We search for the strain along [001] under uniaxial stress that brings the transverse strain of InCuSn2O6 (Pmm2) to -0.248 %, allowing 0.040 %, using MACE-MPA-0 in MACE. Runs are possible only at -2.4, -1.2, +1.2 and +2.4 %, so the answer is limited to these settings.

The search begins at -1.2 %, which gives 0.233 %. The current result is too high, and a crystal that is stretched in one direction usually shrinks across it. The search accordingly continues with +2.4 % and obtains -0.370 %. Drawing a straight line through the last two points gives about +1.7 %. The nearest setting we can use, +1.2 %, yields -0.276 %. That meets the target of -0.248 % within the tolerance. The search ends after three runs.